I looked for the share of Y replaced by Lu that brings the longitudinal speed of sound of Y2O3 (R-3c) to 5.4 km/s, within 0.1 km/s, using PBEsol in the unnamed plane-wave code and trying one setting after another. Bear in mind that the calculations can be set up at 0, 25, 50, 75 and 100 % and at no other settings.

The first setting was 25 %, with a result of 6.1 km/s. It was too high, and without a second point I had no idea which way to go, so I ran 0 % as well, giving 6.7 km/s.

The last two runs, joined by a straight line, point to about 54 %. I ran the nearest setting available, 50 %, which came out at 5.7 km/s. From a linear estimate based on the last two runs, the target should lie near 65 %, so I went to the nearest available setting, 75 %, and got 5.4 km/s. Since this lies within the tolerance, the search was complete after four runs.

For reference, the table below lists every run from above in the order it was done.

| share replaced (%) | longitudinal speed of sound (km/s) |
|---|---|
| 25 | 6.1 |
| 0 | 6.7 |
| 50 | 5.7 |
| 75 | 5.4 |